## Crystals of space group R3c: a search on band gap

Which of 11 crystals of space group R3c gives a band gap of 5.457 eV? We accept results within 0.200 eV. Calculations use PBEsol in FLEUR, one candidate at a time. Before these calculations, all structures had been relaxed with r2SCAN. Known values of mean atomic mass for the candidates:

```json
[
  {"candidate": "ZnGeO3", "mean atomic mass (u)": 37},
  {"candidate": "ScAlO3", "mean atomic mass (u)": 24},
  {"candidate": "LiTaO3", "mean atomic mass (u)": 47},
  {"candidate": "TiRuO3", "mean atomic mass (u)": 39},
  {"candidate": "VCrO3", "mean atomic mass (u)": 30},
  {"candidate": "TiFeO3", "mean atomic mass (u)": 30},
  {"candidate": "AlGaO3", "mean atomic mass (u)": 29},
  {"candidate": "HfZnO3", "mean atomic mass (u)": 58},
  {"candidate": "BiFeO3", "mean atomic mass (u)": 63},
  {"candidate": "MgSiO3", "mean atomic mass (u)": 20},
  {"candidate": "TiMnO3", "mean atomic mass (u)": 30}
]
```

Among crystals of space group R3c, a higher mean atomic mass mostly goes with a smaller band gap. This comes from earlier results. It helps us pick the next candidate.

The first candidate is VCrO3. Its band gap comes out as 0.000 eV. Too low. We move to a lower mean atomic mass and try ScAlO3 (24 u). The result is 4.693 eV. From a linear estimate, the target sits at a mean atomic mass of about 23 u. MgSiO3 (20 u) is the closest candidate left. We get 5.520 eV. This crystal meets the target of 5.457 eV within the tolerance. We stop here, after three runs.